The task was to find the biaxial strain in the (010) plane that brought the strain normal to the plane of HfTi2N3 (C2/m) to 0.42 %, within 0.04 %. Each run was an r2SCAN calculation done in VASP 6.6.1. We could only run calculations at -1, -0.5, +0.5 and +1 %, so we limited the search to these settings.

At -0.5 %, the first calculation gave 0.21 %.

At this point the value was too low. We knew that a crystal that is stretched in a plane usually gets thinner across it, so we chose -1 % as the next setting, on the side that this pointed to. It gave 0.42 %. The value lay within the tolerance, and the search was complete after two runs.